We ask at which strain along [001] under uniaxial stress the transverse strain of SiO2 (I4_1/amd) reaches 0.20 %, within 0.05 %, and answer with PBEsol calculations in Quantum ESPRESSO. We restrict the search to -2, -1, +1 and +2 %, since these are the only settings at which a run is possible.

A first calculation at +2 % gives -0.48 %. The last value is too low, and a crystal that is stretched in one direction usually shrinks across it. So we step to +1 %, where the calculation returns -0.23 %. We fit a straight line to the last two runs and read off about -0.7 %. The run at -1 %, nearest to that, gives 0.23 %. With this value inside the tolerance, the search is complete after three runs.

All runs from the steps above appear below, listed in the order we made them.

```
strain (%)  transverse strain (%)
2                           -0.48
1                           -0.23
-1                           0.23
```